The strain normal to the plane of Al4AsP3 (I-42m) as a function of biaxial strain in the (001) plane

At what biaxial strain in the (001) plane is the strain normal to the plane of Al4AsP3 (I-42m) equal to -1.204 %, within 0.100 %? We settle this with MACE-MPA-0 calculations in MACE. Keep in mind that the runs are limited to -1, -0.5, +0.5 and +1 %.

We start at -1 % and get 1.174 %. We are too high at the moment. Recall that a crystal that is stretched in a plane usually gets thinner across it. Following that, we try +0.5 % next, which gives -0.604 %. A straight line through the last two runs reaches the target at about +1.01 %. The nearest available setting is +1 %, and it gives -1.222 %. That is within the tolerance, so the search ends here after three runs.